We calculate the density of 14 crystals of space group P-3m1 that contain silicon one by one with PBE in the unnamed plane-wave code until one lands within 0.1 g/cm³ of 6.2 g/cm³. The table below lists the known mean atomic mass of each candidate.

| candidate | mean atomic mass (u) |
|---|---|
| Y2SiF2 | 48.8 |
| Si2Ge3 | 54.8 |
| Nb3Si2 | 67.0 |
| Si2Te4S | 85.5 |
| SiBN2 | 16.7 |
| Si3S2 | 29.7 |
| Zr2SiC2 | 46.9 |
| Si3Sn2 | 64.3 |
| SiSbTe2 | 101.3 |
| Hf2SiO4 | 64.2 |
| SiBi2Te5 | 135.5 |
| Co2Si3 | 40.4 |
| NaMg2Si2 | 25.6 |
| MgSi2N2 | 21.7 |

Earlier results show a trend within crystals of space group P-3m1 that contain silicon. A higher mean atomic mass mostly comes with a higher density, which points to the next candidate.

The search begins with MgSi2N2. Its density comes out at 2.6 g/cm³. Too low. The next choice is SiSbTe2, with a higher mean atomic mass of 101.3 u, and it returns 6.2 g/cm³. The result lies within the tolerance, so this is the crystal we look for, found after two runs.